Goal: among 11 crystals of space group P4/mmm, find one whose net spin moment per atom is 0.18 μB within 0.04 μB. Method: r2SCAN calculations in GPAW 26.7.0, one candidate after another. Before choosing, we collect what is already known. Earlier calculations provide the density of states near the Fermi level for each candidate:

| candidate | DOS within 0.2 eV of the Fermi level (states/eV per atom) |
|---|---|
| Mn2AlCo4Ge | 0.4 |
| MnAl2 | 0.4 |
| SrTiFe2O6 | 0.4 |
| Sr2FeBiO6 | 0.1 |
| FeNi | 0.6 |
| MnIn2 | 0.5 |
| SrNi3O4 | 0.4 |
| Ba2HfRuO6 | 0.2 |
| MnGa2 | 0.4 |
| Sr2RuSnO6 | 0.2 |
| Al4CoPtRh2 | 0.3 |

Earlier results for crystals of space group P4/mmm show that those with a higher density of states near the Fermi level mostly have a larger net spin moment per atom. This rule guides the choice of the next candidate.

First, Mn2AlCo4Ge is calculated. The result is a net spin moment per atom of 1.15 μB.

The value exceeds the target, so a crystal with a lower density of states near the Fermi level comes next. For Ba2HfRuO6, with 0.2 states/eV per atom, the result is 0.22 μB.

The result lies within the tolerance around the target, which makes this crystal the answer to the search.